The task is to find the thickness of a film with (10-10) faces that brings the ionisation energy of AlP (wurtzite) to 6.53 eV, within 0.01 eV. Each run is a calculation with PBE0@PBE in GPAW. Each structure had first been relaxed with a different method, PBE. Calculations are available only at the following settings: 6.7, 10.1, 13.5 and 16.8 Å.

We begin at 6.7 Å. The result is 6.60 eV.

The value from the first run is too high. That run used the outermost setting, so nothing lies further in that direction. We therefore turn to 13.5 Å, and obtain 6.50 eV.

The results at 6.7 Å and 13.5 Å bracket the target. We choose 10.1 Å, which lies between them. The value is 6.53 eV.

The result is close enough to 6.53 eV. The search is complete after three runs.